### Finding a target minimum direct gap among crystals that contain indium

Task: which of 13 crystals that contain indium has a minimum direct gap of 0.373 eV, within 0.080 eV? We calculate the minimum direct gap with PBEsol in Quantum ESPRESSO 7.5, one candidate at a time.

We already know the volume per atom of every candidate from earlier calculations:

| candidate | structure | volume per atom (Å³) |
|---|---|---|
| InAgPt3O8 | R3m | 12.67 |
| YSc3InN5 | R3m | 12.03 |
| Ba2InSbTe5 | Cmc2_1 | 35.15 |
| Al4InBN6 | Cm | 10.41 |
| AlInSbP | Pmm2 | 26.93 |
| Y2In3N5 | R-3m | 13.19 |
| In2O3 | P-3m1 | 12.25 |
| Ga3In2As3P2 | Imm2 | 23.68 |
| InCo3O6 | R3 | 9.29 |
| GaInAsP | P-4m2 | 23.94 |
| MgAlInO4 | R3m | 11.17 |
| ScInCu2O4 | P-3m1 | 13.01 |
| InAlSb2 | R3m | 31.69 |

Earlier results for crystals that contain indium show a pattern. Those with a larger volume per atom mostly have a smaller minimum direct gap. This guides our choice.

Candidate 1 is Al4InBN6. We get a minimum direct gap of 2.357 eV.

The value is above the target. So the next crystal should have a larger volume per atom. InAlSb2 has 31.69 Å³, and it gives 0.405 eV.

This matches the target of 0.373 eV. The search ends here.